Finding a target mean nearest-neighbour distance for InTe (P6_3/mmc) by varying the biaxial strain in the (0001) plane

Here we search for the biaxial strain in the (0001) plane that gives InTe (P6_3/mmc) a mean nearest-neighbour distance of 2.800 Å, with a tolerance of 0.001 Å, by running PBE+D3(BJ) calculations in Quantum ESPRESSO. Runs are available at -3.6, -2.4, -1.2 and 0 % and at no other settings.

Starting at 0 %, the calculation returns 2.823 Å. It helps to recall that stretching a crystal usually moves its atoms apart. With the value too high, this points us toward -1.2 %, which gives 2.815 Å. A linear estimate from the last two runs points to about -3.5 %. The nearest setting available is -3.6 %, and there the result is 2.800 Å. This is within the tolerance of the target, so the search ends here after three runs.